### Screening of mercury-doped crystals by change in volume per atom

Search over 10 mercury-doped crystals. Target change in volume per atom: 1.10 % within 0.08 %. Each candidate is a separate PBEsol calculation in VASP 6.6.1. Earlier calculations give the distance to the site's neighbours for every candidate. These values are listed here.

| candidate | crystal structure | defect | mean distance to neighbours (Å) |
|---|---|---|---|
| MgAlInO4 | R3m | Hg-doped, cell of 28 atoms | 2.1559 |
| AlIn4Sb4As | R3m | Hg-doped, cell of 30 atoms | 2.7595 |
| AgAuPd2Sn2 | P-3m1 | Hg-doped, cell of 36 atoms | 3.0152 |
| Ga4In2AsP5 | Cm | Hg-doped, cell of 24 atoms | 2.5021 |
| NaLaO2 | R-3m | Hg-doped, cell of 28 atoms | 2.7550 |
| Ag2O | CdI2 type | Hg-doped, cell of 27 atoms | 2.3312 |
| BaMg2Tl | Heusler | Hg-doped, cell of 32 atoms | 3.1993 |
| Al2AsP | R3m | Hg-doped, +4.5% biaxial strain in the (0001) plane, cell of 28 atoms | 2.6095 |
| AlGa2In3Sb6 | Cm | Hg-doped, cell of 24 atoms | 2.7659 |
| GaInSbAs | P3m1 | Hg-doped, cell of 36 atoms | 2.7120 |

Known trend for mercury-doped crystals: as distance to the site's neighbours rises, change in volume per atom mostly falls. The choice of candidates follows this. First: Hg-doped MgAlInO4. Result: 4.50 %. The result is above the target. Hg-doped AlGa2In3Sb6 has a larger distance to the site's neighbours (2.7659 Å) and is tried next. It gives -0.70 %. Linear estimate from the last two results: distance to the site's neighbours of about 2.5547 Å. Nearest remaining candidate: Hg-doped Ga4In2AsP5, 2.5021 Å. Result: -0.68 %. The result is below the target. Hg-doped Ag2O has a smaller distance to the site's neighbours (2.3312 Å) and is tried next. It gives 1.07 %. The target was 1.10 %. This crystal meets it. No further candidates are needed.